This entry looks for a formation energy of -1.850 eV/atom, to within 0.060 eV/atom, among 14 crystals that contain bromine, calculating one candidate at a time with PET-OMAD-S in UPET. Earlier calculations already give the volume per atom of every candidate, listed below.

| candidate | volume per atom (Å³) |
|---|---|
| Na6CdBr8 (Fm-3m) | 27.7 |
| Cs3LuBr6 (Fm-3m) | 43.6 |
| Sr2CuCBr (P4/mmm) | 22.2 |
| CdBiS2Br (C2/m) | 24.3 |
| Sr2LiCBr (P4/mmm) | 23.9 |
| RbBr (rock salt) | 40.1 |
| Mg2PbPBr3 (P4/mmm) | 26.0 |
| Cu2AuBr3 (P3m1) | 23.5 |
| Rb2PbPBr (Cmmm) | 37.4 |
| Cs2TeBr3Cl3 (Fmm2) | 33.9 |
| Cu4IBr3 (P-43m) | 22.9 |
| Mg6As2PBr3 (R32) | 25.2 |
| K4PBr (R-3m) | 39.5 |
| Cs2Ba2BrCl5 (Cmmm) | 42.8 |

For crystals that contain bromine, past results show a larger volume per atom usually together with a lower formation energy. Candidates are picked accordingly. Cu4IBr3 is calculated first and gives -0.289 eV/atom. Above target, so the next pick is Cs2Ba2BrCl5, whose volume per atom, 42.8 Å³, is larger. Result: -2.258 eV/atom. The two most recent results, joined by a straight line, point to a volume per atom of roughly 38.7 Å³. K4PBr, with 39.5 Å³, is the nearest remaining candidate, and its calculation gave -0.722 eV/atom. With the value too high, RbBr comes next for its larger volume per atom of 40.1 Å³, and it gives -1.844 eV/atom. Close enough to -1.850 eV/atom. This crystal is the one, found after four runs.